# Matching a wanted density of states near the Fermi level for FeRh (CsCl type) by adjusting the biaxial strain in the (001) plane

Find the biaxial strain in the (001) plane for which the density of states near the Fermi level of FeRh (CsCl type) is 1.015 states/eV per atom, to within 0.010 states/eV per atom. The density of states near the Fermi level comes from PBE calculations in FLEUR. The geometries come from an earlier relaxation with PBEsol, not from the method used for the values. The available settings are -4.5, -3, -1.5 and 0 %. There are no runs at any other setting.

The first run is at 0 % and gives 0.987 states/eV per atom. Too low at an extreme setting means the search can only move one way. The next run uses -3 % and returns 1.096 states/eV per atom. Between -3 % and 0 % the result crosses the target. So -1.5 % next, giving 1.013 states/eV per atom. That meets the target of 1.015 states/eV per atom within the tolerance, which ends the search. If we interpolate between runs, the value 1.015 states/eV per atom falls at about -1.54 %.